I used MACE-MPA-0 in MACE 0.3.16 to find which of 13 crystals that contain oxygen reaches a density of 9.6 g/cm³. The tolerance was 0.2 g/cm³, and each run covered one candidate. This table lists the known mean atomic mass of every candidate.

```
candidate	mean atomic mass (u)
RbNaTiO3 (C2/c)	34.05
ScBiO3 (Cc)	60.39
LiLaO2 (R-3m)	44.46
LuYO3 (P6_3/mmc)	62.37
TaNb2VO10 (P1)	41.26
TaNb3CO3 (R3m)	64.96
KGaO2 (R-3m)	35.20
Mg3CdO4 (P-43m)	31.17
Hf3GeO8 (C2/m)	61.34
SrSn2PbO6 (I-42m)	62.82
YTaSi2O8 (I-4m2)	37.83
NbNO (C2/m)	40.97
Zn2SnO3 (P6_3mc)	49.58
```

Among crystals that contain oxygen, a higher mean atomic mass mostly goes with a higher density. That is what earlier results show. It guided my choice here.

The search began with LiLaO2. That gives 4.1 g/cm³. That is too low. So the next candidate has a higher mean atomic mass: TaNb3CO3, at 64.96 u. It gives 9.6 g/cm³. That matches the target of 9.6 g/cm³. The search ends with this crystal, after two runs.